In this exercise, we search 12 crystals of space group Pmc2_1 for one with a density of 7.81 g/cm³, to within 0.10 g/cm³. Each candidate is calculated separately with PET-OMat-S in UPET.

The following table gives the known mean atomic mass for each candidate.

```
candidate,mean atomic mass (u)
GaInN2,53.1
GaInAs2,83.6
NiPtSi2,77.5
ScMnNi2P2,46.5
TiWSi2,72.0
Ga2PN,46.1
GaInP2,61.6
ZrCoGe2,73.9
TiTaSi2,71.2
CoNiGe2,65.7
ZrHfMo2Si2,86.3
Ti2SiGe,49.1
```

To choose the next candidate, we use a trend seen in earlier results for crystals of space group Pmc2_1: those with a higher mean atomic mass mostly have a higher density.

The first candidate is Ga2PN, and its density comes out as 4.82 g/cm³. Too low. Next is TiTaSi2, whose mean atomic mass is higher, at 71.2 u. Its result is 7.83 g/cm³. This is within the tolerance, so this crystal is the one we were looking for.